Our task is to find the biaxial strain in its plane at which ZnH2O2 (single layer) has an ionisation energy of 3.88 eV, within 0.01 eV. Calculations with PBE, run in ABINIT, will answer it. Before these calculations, the structures were relaxed with a different method, PBEsol. The choice is restricted to 0, +0.5, +1 and +2 %, since these are the only settings at which a run can be made.

Starting at 0 %, we find 3.79 eV. An extreme setting was used first, and it produced a value below what we want. The search can only go one way from there. The next run, with +1 %, gives 3.88 eV. That is close enough to the target of 3.88 eV, so we stop.